Locating the biaxial strain in its plane at which SnPbO2 (single layer) reaches a target ionisation energy

SnPbO2 (single layer): the biaxial strain in its plane is sought at which the ionisation energy equals 4.824 eV within 0.006 eV. Runs use LDA in VASP. Geometry relaxation was done separately, with PBE. Runs are available only at 0, +0.8, +1.6 and +3.2 %.

Starting at +3.2 %, the calculation gives 4.728 eV. The first run used the setting at one end of the range, and its value came out too low. That leaves only the settings on one side, so +1.6 % is tried next. It gives 4.789 eV. A straight line through the last two runs reaches the target at about +0.68 %. The nearest available setting, +0.8 %, gives 4.821 eV. The target was 4.824 eV. This result is within tolerance, and the search stops here.

The table gives every run in chronological order.

```
strain (%)	ionisation energy (eV)
3.2	4.728
1.6	4.789
0.8	4.821
```